## Finding a suitable maximum zone-centre phonon frequency without LO shift among crystals of three elements

Among 11 crystals of three elements, we search for one whose maximum zone-centre phonon frequency without LO shift equals 336 cm⁻¹ to within 10 cm⁻¹. Each candidate is calculated in turn with LDA in VASP. For every candidate, the mean atomic mass is known in advance and is given in the following table.

```
candidate                  mean atomic mass (u)
Al4CuW (I4/mmm)                              59
LiAlCu2 (Heusler)                            40
GaIn3P4 (P-43m)                              67
Zn6SnO8 (Fm-3m)                              43
MgZn2O3 (P3m1)                               34
CsSnF3 (cubic perovskite)                    62
SnSiO3 (Amm2)                                39
TiVSi2 (Pmm2)                                39
Sc2ZnO4 (spinel)                             31
NaYS2 (R-3m)                                 44
In2CO (P-6m2)                                64
```

Among crystals of three elements, a higher mean atomic mass has mostly gone together with a lower maximum zone-centre phonon frequency without LO shift in earlier results, and the search makes use of this. For Sc2ZnO4, the first candidate, the calculated maximum zone-centre phonon frequency without LO shift is 640 cm⁻¹. As the value is too high, the next candidate should have a higher mean atomic mass. For Al4CuW, with 59 u, the calculation gives 420 cm⁻¹. This is too high, so a crystal with a higher mean atomic mass is chosen next: GaIn3P4, with a mean atomic mass of 67 u. It gives 334 cm⁻¹. With 334 cm⁻¹, GaIn3P4 meets the target of 336 cm⁻¹, and the search ends after three runs.